Using PBEsol in VASP, runs at several settings of strain along [001] under uniaxial stress are made until the uniaxial stress of Ga2InN3 (I-4m2) lies within 0.3 GPa of 2.2 GPa. Results can be obtained for -2, -1, +1 and +2 %, and for no other settings.

To begin, -1 % is tried, giving -1.3 GPa. Here the value is too low. It is known that more stretching needs more tensile stress, so +2 % is chosen next. The run gives 2.9 GPa.

The target lies between the results at -1 % and +2 %, so +1 %, between the two, comes next and gives 1.4 GPa. As the target of 2.2 GPa sits between the results of the neighbouring settings +1 % and +2 % and neither is within the tolerance, no setting fits. +2 % is the closer of the two, at 2.9 GPa. Drawing a straight line between the two results, the target would be met at about +1.5 %.